The question here: at what biaxial strain in the (001) plane does the minimum direct gap of SiGe (zinc blende) reach 1.772 eV, within 0.009 eV? We answer it with WC calculations in Quantum ESPRESSO. Calculations can be done at -2.25, -1.5, -0.75 and 0 % and at no other settings.

A first run at 0 % comes out at 1.649 eV. We started at the edge of the range and landed too low. From here the search can only go one way, so we try -1.5 %. This gives 1.769 eV. This lands close enough to 1.772 eV, and we stop.